Matching a wanted band gap among crystals of space group Cm

The task is to find, among 9 crystals of space group Cm, a crystal whose band gap is 0.64 eV to within 0.06 eV. Each candidate is calculated in turn with r2SCAN+D3(BJ), using the unnamed code. Before these calculations, all structures were relaxed with a different method, PBEsol. For each candidate we already know the mean atomic mass, as listed below.

```
candidate      mean atomic mass (u)
TiTaV2O8                         38
GaIn3P4                          67
Na2Ag2Sb4Se7S                    83
Ga5SbAs4                         77
Na3AgSb4Se7S                     78
Sc3Al2InN6                       32
GaInN2                           53
AlGa2In3As3P3                    69
HfTi3O8                          38
```

Earlier results for crystals of space group Cm show that those with a higher mean atomic mass mostly have a smaller band gap, and we use this to guide the choice of candidates.

As a first candidate we take HfTi3O8, which gives 2.70 eV.

The result lies above the target. Following the rule of thumb, we pick a crystal whose mean atomic mass is higher, namely Na2Ag2Sb4Se7S (83 u), and obtain 0.15 eV.

A straight line through the last two results puts the target at a mean atomic mass of about 74 u. Of the candidates left, Ga5SbAs4 is closest, at 77 u. It gives 0.65 eV.

This crystal is therefore the one we were looking for, and the search ends here.